This report covers a search among 9 crystals that contain cadmium for a formation energy of −0.68 eV/atom within 0.03 eV/atom. Each candidate is calculated separately with PBE in GPAW 26.7.0.

The mean nearest-neighbour distance of each candidate is known from earlier calculations and is listed below.

```
candidate,mean nearest-neighbour distance (Å)
ScAlCdTe4 (I-4),2.71
NaCdAu2Ge2 (Imm2),2.75
Cs2Cd3As2Se (P6/mmm),3.13
Cd4SiSnO8 (P2/m),2.06
InCd (Cmmm),3.21
Zn2Cd2Se3S (Pm),2.47
CdHgTeS (P3m1),2.65
CdPb2As2 (Cmc2_1),2.85
Cd3Se2S (Immm),2.79
```

In earlier results for crystals that contain cadmium, mean nearest-neighbour distances and formation energies mostly moved in the same direction: a larger mean nearest-neighbour distance, a higher formation energy. This trend guides the selection here.

CdHgTeS is calculated first and gives −0.31 eV/atom. Above target. The next candidate, Zn2Cd2Se3S, has a smaller mean nearest-neighbour distance of 2.47 Å and returns −0.67 eV/atom. This crystal meets the target, and no further candidates need to be checked.